## Which of the crystals of space group R-3m that contain nitrogen reaches a given Young's modulus

To find a crystal with a Young's modulus of 415.2 GPa, within 10.0 GPa, candidates from a set of 9 crystals of space group R-3m that contain nitrogen are calculated one by one. The calculations use PBEsol in VASP 6.6.1. Earlier calculations give the formation energy for every candidate, as shown in the following table.

| candidate | formation energy (eV/atom) |
|---|---|
| Sr2BN2Cl | -1.5445 |
| ZrHfN2 | -1.9840 |
| Ca2N | -0.8565 |
| Y3InN4 | -1.3871 |
| Li9PN2 | -0.4188 |
| TiSiN2 | -1.1734 |
| Li9P2N | -0.4879 |
| YScAl2N4 | -1.5061 |
| HfZnN2 | -1.0405 |

Within crystals of space group R-3m that contain nitrogen, previous results show an opposite trend between the two properties: as the formation energy increases, the Young's modulus mostly decreases. The next candidate is chosen with this in mind.

The first candidate is Y3InN4, and its Young's modulus comes out as 258.5 GPa. Too low, so the next choice is Sr2BN2Cl, whose formation energy is lower (-1.5445 eV/atom). The result is 46.8 GPa. Against the rule of thumb, the result moved away from the target with Sr2BN2Cl. The formation energy does not account for everything, so the search goes on. To bring the result up, the search picks a crystal with a lower formation energy: ZrHfN2 (-1.9840 eV/atom). It gives 415.2 GPa. This crystal meets the target of 415.2 GPa, which ends the search.